A target density of states near the Fermi level among crystals of space group P4/mmm

Which of 15 crystals of space group P4/mmm has a density of states near the Fermi level of 0.310 states/eV per atom, within 0.020 states/eV per atom? We calculate the density of states near the Fermi level candidate by candidate with optB88-vdW in CP2K 2026.2. Each candidate comes with a known mean atomic mass, as listed here:

```
candidate  mean atomic mass (u)
PtPbTeSe                    152
NbRh                         98
VWSi2Ge2                     73
ZnNi                         62
PtW                         189
CdPtTeSe                    129
HgPtTeSe                    151
Sr2NbSnO6                    48
ZnPtTeSe                    117
LiCuH2                       18
Al2NiPt                      77
TaNbP2                       84
HfTiC2                       63
LaCd2Ru2B                    96
TaNbB2                       74
```

For crystals of space group P4/mmm, earlier results link a higher mean atomic mass with a higher density of states near the Fermi level in most cases. The next choice relies on this.

1. We start with LiCuH2. The calculation gives 0.059 states/eV per atom.
2. To raise the result, we pick ZnNi, whose mean atomic mass is higher at 62 u. The calculation gives 0.308 states/eV per atom.

The result lies within the tolerance. We take this crystal as the answer and end the search.